This search goes through 10 films that contain zinc to find one with a surface energy of 0.415 J/m², within 0.040 J/m². Candidates are calculated one by one with MACE-MPA-0+D3(BJ), using MACE. The table below lists the mean nearest-neighbour distance for each candidate. These values come from earlier calculations.

| candidate | crystal structure | film | mean nearest-neighbour distance (Å) |
|---|---|---|---|
| ZnSe2(110) | Pa-3 | 6.6 Å | 2.443 |
| InGaZnO4(11-20) | R3m | 5.0 Å | 1.955 |
| ZrZnO3(11-20) | R3c | 7.9 Å | 1.993 |
| ZnHgSeS(11-20) | R3m | 6.1 Å | 2.394 |
| MgZnSeS(11-20) | P3m1 | 8.1 Å | 2.370 |
| Zn4CdSe5(100) | I-4m2 | 8.2 Å | 2.444 |
| MgZn4O5(110) | I4/mmm | 8.5 Å | 2.132 |
| Mg2Zn3O5(100) | C2/m | 10.2 Å | 2.070 |
| Zn2CdSe3(10-10) | P6_3mc | 7.1 Å | 2.456 |
| MgZnPI(11-20) | P3m1 | 4.3 Å | 2.376 |

To decide which candidate to try, we use what is known about films that contain zinc. Earlier results show that those with a larger mean nearest-neighbour distance mostly have a lower surface energy.

Starting with ZnHgSeS(11-20), we obtain 0.466 J/m². This is too high, so the next candidate should have a larger mean nearest-neighbour distance. We take ZnSe2(110), whose mean nearest-neighbour distance is 2.443 Å. It gives 0.606 J/m². ZnSe2(110) gives a result further from the target, although the rule of thumb suggested otherwise. Other factors besides the mean nearest-neighbour distance play a role. The search continues. To lower the result, we choose a larger mean nearest-neighbour distance. The candidate Zn2CdSe3(10-10) (2.456 Å) gives 0.431 J/m². This crystal meets the target of 0.415 J/m² within the tolerance. The search ends here, after three runs.